The biaxial strain in the (001) plane at which the effective hole mass of ZrHfTi2O8 (P-1) equals 3.4 mₑ within 0.1 mₑ is sought. Calculations are carried out with PBE in ABINIT 10.8.3. Runs are possible at the following settings only: -2, -1, 0, +1 and +2 %.

The search is started at 0 %, where 2.8 mₑ is found. Because a single run gives no indication of how the setting should be changed to raise the value, a second run is performed at -2 %. The result is 2.4 mₑ. A linear estimate places the target at about +3.0 %. Since +2 % is the nearest setting available, the next run is made there, with a result of 4.6 mₑ. Since the results at 0 % and +2 % bracket the target, a run at +1 % is carried out next and yields 3.4 mₑ. This is within the tolerance around the target of 3.4 mₑ, and the search is ended after four runs.